### Density of NiRu (P4/mmm) as a function of strain along [100] under uniaxial stress

For NiRu (P4/mmm), the density depends on the strain along [100] under uniaxial stress. Using LDA in SIESTA 5.4.2, we search for the strain along [100] under uniaxial stress that gives 11.35 g/cm³, within 0.01 g/cm³. Consider only -1.5, 0, +1.5 and +3 %, since runs at any other setting are not possible here.

The first run, at 0 %, gives 11.40 g/cm³.

The value so far is too high. Since stretching a crystal usually lowers its density, the next setting is +1.5 %. It gives 11.35 g/cm³.

The tolerance is satisfied, and the search is complete.